My aim was to find the biaxial strain in the (10-10) plane for which the density of CsAu3Se2 (P-3m1) comes to 8.296 g/cm³ with an accuracy of 0.008 g/cm³. I did this with PBEsol in the unnamed code. My calculations are limited to the settings -2.25, -1.5, -0.75 and 0 %.

At -2.25 %, where I began, the value came out as 8.403 g/cm³. The value so far was too high. Since stretching a crystal usually lowers its density, I moved to -1.5 %, which gave 8.353 g/cm³. A straight line through the last two runs reaches the target at about -0.65 %. The nearest setting I could use was -0.75 %, and it gave 8.300 g/cm³. The result is within the tolerance, which ended the search after three runs.